To find a crystal among 9 crystals that contain carbon with a band gap of 2.0 eV to within 0.1 eV, sequential rVV10 calculations were carried out in VASP 6.6.1.

The mean atomic mass, already known for every candidate, is listed in the following table.

| candidate | structure | mean atomic mass (u) |
|---|---|---|
| PdH12C12N2Cl4 | P-1 | 14 |
| Sn2C3 | R3m | 55 |
| Nb2Si3Sn2C3 | P3m1 | 54 |
| Ge2C | I-4m2 | 52 |
| H13C14S2N2 | P-1 | 9 |
| H5C5N3O | P-1 | 9 |
| Si4Ge2SnC3 | P3m1 | 41 |
| RuC3Br2O3 | C2/m | 38 |
| H3C4S | P2_1/c | 10 |

Candidates were chosen according to earlier findings for crystals that contain carbon, in which a higher mean atomic mass mostly accompanied a smaller band gap.

1. First, 1.1 eV was obtained for PdH12C12N2Cl4.
2. The result fell short of the target, so a candidate with a lower mean atomic mass was calculated next. For H5C5N3O, with 9 u, the result was 2.1 eV.

This value fell within the tolerance, so the crystal was accepted and the search was concluded.